Tuning the strain normal to the plane of GaIn3S4 (Cm) by biaxial strain in the (100) plane

For GaIn3S4 (Cm), the biaxial strain in the (100) plane is sought that gives a strain normal to the plane of -0.69 %, with a tolerance of 0.10 %. All runs use PET-OMat-S+D3(BJ) in UPET. Only the settings -2, -1, +1 and +2 % are available for the calculations.

First setting: -1 %. Result: 0.69 %.

At this stage the result is too high, and a crystal that is stretched in a plane usually gets thinner across it. Setting +1 % is therefore run next. It gives -0.66 %.

With this result inside the tolerance, the search is concluded.